We want the strain along [001] under uniaxial stress that brings the density of BaSrZrSnO6 (F-43m) to 6.117 g/cm³, allowing 0.008 g/cm³ either way. Calculations with rigid-ion Morse in LAMMPS 22 Jul 2025 settle this. We can only run the calculation at -1.5, 0, +1.5 and +3 %.

The first run, at 0 %, gives 6.225 g/cm³.

The value so far is too high. Since stretching a crystal usually lowers its density, the next setting to try is +1.5 %, which gave 6.172 g/cm³.

Drawing a straight line through the last two results puts the target at about +3.1 %. We run at +3 %, the closest setting available, and get 6.119 g/cm³.

This is close enough to the target of 6.117 g/cm³, and the search ends after three runs.